## A wanted formation energy among crystals of three elements

Target: a formation energy of -2.203 eV/atom, tolerance 0.100 eV/atom, among 15 crystals of three elements. The calculations use LDA in SIESTA 5.4.2 and treat one candidate at a time. The mean atomic mass of every candidate is already known:

```
candidate,mean atomic mass (u)
Al2PbO4 (Ama2),46
Ge2Pb5C3 (R3m),122
InBSb2 (R3),92
HfSiO4 (F-43m),45
LiInTe2 (P3m1),94
Cs2Mg5Sn3 (I4/mmm),74
Al2AsN (P-4m2),36
Ge2OF5 (C2/m),32
InB4Sb5 (R3m),77
Ca2MgSe3 (P-3m1),57
ZrHfSe4 (C2/m),98
Li4VO4 (I-4),16
Fe4Co3Pt (Im-3m),74
CuSO4 (F-43m),27
WMo3S8 (Pm),61
```

For crystals of three elements, earlier results link a higher mean atomic mass to a higher formation energy in most cases. The search uses this to pick candidates.

1. The first candidate is Al2AsN, with a formation energy of -0.816 eV/atom.
2. The result exceeds the target. We move to a lower mean atomic mass and pick Li4VO4 (16 u), which gives -2.330 eV/atom.
3. From a straight line through the last two points, the target falls at a mean atomic mass of about 18 u. We take CuSO4 (27 u), the nearest one left, and get -1.095 eV/atom.

The search ends without a match. The results so far and the search rule place the wanted crystal at a mean atomic mass between 16 u and 27 u, but no untried candidate falls in that range. The closest result is that of Li4VO4, at -2.330 eV/atom.